The aim was to find which of 12 crystals that contain germanium had a minimum direct gap of 4.5 eV, within 0.1 eV. The minimum direct gap was calculated with PBEsol in VASP for one candidate at a time. The crystal structures had been relaxed beforehand with PBE.

The table below gives the known mean atomic mass of each candidate.

<table>
<tr><th>candidate</th><th>structure</th><th>mean atomic mass (u)</th></tr>
<tr><td>Sc2Ge3Te3Se3</td><td>C2/m</td><td>84</td></tr>
<tr><td>Ge2TeS</td><td>Cm</td><td>76</td></tr>
<tr><td>Si3Ge2</td><td>Cm</td><td>46</td></tr>
<tr><td>Si3Ge3N8</td><td>Imm2</td><td>30</td></tr>
<tr><td>ZrTi2GeO8</td><td>P2</td><td>32</td></tr>
<tr><td>SiGe</td><td>Pm</td><td>50</td></tr>
<tr><td>Si3Ge2</td><td>R3m</td><td>46</td></tr>
<tr><td>Al2GeSnO6</td><td>R3</td><td>34</td></tr>
<tr><td>SiGe</td><td>R-3m</td><td>50</td></tr>
<tr><td>ZnCdGeO4</td><td>Pmma</td><td>45</td></tr>
<tr><td>ZrHfGeO6</td><td>P3m1</td><td>49</td></tr>
<tr><td>Mg2SiGeO6</td><td>R3</td><td>25</td></tr>
</table>

The choice of candidates was guided by earlier results for crystals that contain germanium, in which the minimum direct gap was mostly smaller where the mean atomic mass was higher. Sc2Ge3Te3Se3 was calculated first, and its minimum direct gap was found to be 0.6 eV. Being too low, the result led to the choice of Si3Ge3N8, a crystal with a lower mean atomic mass of 30 u, which yielded 2.0 eV. The value lay below the target, so the search moved to a lower mean atomic mass. For Mg2SiGeO6, with 25 u, the calculation gave 4.5 eV. This crystal satisfied the requirement of 4.5 eV, and the search closed after three runs.